Which biaxial strain in the (001) plane gives Ni5S8 (C2/m) a mean nearest-neighbour distance of 2.2601 Å? A deviation of up to 0.0008 Å is accepted. The mean nearest-neighbour distance is calculated with PBE in VASP. Runs are possible only at -2, -1, 0, +1 and +2 %.

Start at 0 %. This gives 2.2657 Å. The result is too high, and stretching a crystal usually moves its atoms apart. So -2 % is the next setting. It yields 2.2557 Å. A straight line through the last two runs reaches the target near -1.1 %. The nearest available setting is -1 %, which gives 2.2604 Å. Close enough to the target of 2.2601 Å. The search ends after three runs.